## Determination of the biaxial strain in the (0001) plane that yields a target strain normal to the plane in GaBP2 (R3m)

At which biaxial strain in the (0001) plane does the strain normal to the plane of GaBP2 (R3m) come to 0.74 %, within 0.07 %? This is determined from r2SCAN calculations carried out in GPAW 26.7.0. The set of settings at which runs are possible is limited to -2, -1, +1 and +2 %.

At +2 %, the first calculation yields −0.70 %.

The current value is too low. It is known that a crystal that is stretched in a plane usually gets thinner across it. The search therefore moves to +1 %, which yields −0.35 %.

Linear estimation from the last two results places the target near −2.1 %. The closest setting available is −2 %, where the value is 0.72 %.

The result is within the tolerance, so the search is complete after three runs.